# A search for a target band gap of SrSnO3 (Imma) by adjusting the strain along [010] under uniaxial stress

Using LDA (VWN) in FLEUR MaX-R8.1, we search for the strain along [010] under uniaxial stress that gives SrSnO3 (Imma) a band gap of 1.758 eV, within 0.010 eV. The calculations used crystal structures that had been relaxed beforehand with HSE06. The choice is limited to 0, +1.2, +2.4 and +3.6 %, because runs were possible only at these settings.

The search begins at 0 %, and the result there is 1.825 eV.

With the first run at the limit of the range and its value too high, only the settings on the far side were left to try. +1.2 % came next and gave 1.756 eV. The difference from the target is within the tolerance, and the search was complete after two runs.